Which of 15 crystals of space group Pmmm that contain palladium has a Young's modulus of 194.94 GPa, within 4.00 GPa? To answer this, we run PET-OMat-S calculations in UPET 0.3.1, one candidate at a time.

The following table shows the mean nearest-neighbour distance of the candidates, which earlier calculations provide.

| candidate | mean nearest-neighbour distance (Å) |
|---|---|
| CoNiPd2 | 2.6370 |
| Pd5Pt | 2.7849 |
| Fe2Co2Ni2PdPt | 2.5657 |
| Fe3Pd4Pt | 2.6802 |
| FePd3 | 2.7035 |
| GaCu2Ag3Pd2 | 2.6914 |
| Mn2FeNi12Pd | 2.4941 |
| MnPd2Ru | 2.7081 |
| Pd3Pt3Si2 | 2.7295 |
| MnNiPdPt | 2.6777 |
| Co2PdPt | 2.6437 |
| FeCo2Pd | 2.4902 |
| V2Ni5Pd5 | 2.5745 |
| MnFeCoPd | 2.5823 |
| Co3Pd | 2.4490 |

Earlier results for crystals of space group Pmmm that contain palladium show that those with a larger mean nearest-neighbour distance mostly have a lower Young's modulus. I use this to guide the choice.

Our first calculation treats Fe2Co2Ni2PdPt and gives a Young's modulus of 230.02 GPa.

To bring the result down, we look for a crystal with a larger mean nearest-neighbour distance. Co2PdPt, at 2.6437 Å, gives 222.21 GPa.

Since the last value is too high, the next candidate is MnPd2Ru, with a larger mean nearest-neighbour distance of 2.7081 Å. We obtain 175.37 GPa.

A straight line through the last two results places the target at a mean nearest-neighbour distance of about 2.6812 Å. Of the remaining candidates, Fe3Pd4Pt comes closest (2.6802 Å), and it gives 177.36 GPa.

The value falls short of the target. We therefore try MnNiPdPt, which has a smaller mean nearest-neighbour distance of 2.6777 Å, and obtain 190.99 GPa.

The search stops here, after five runs, because this crystal meets the target closely enough.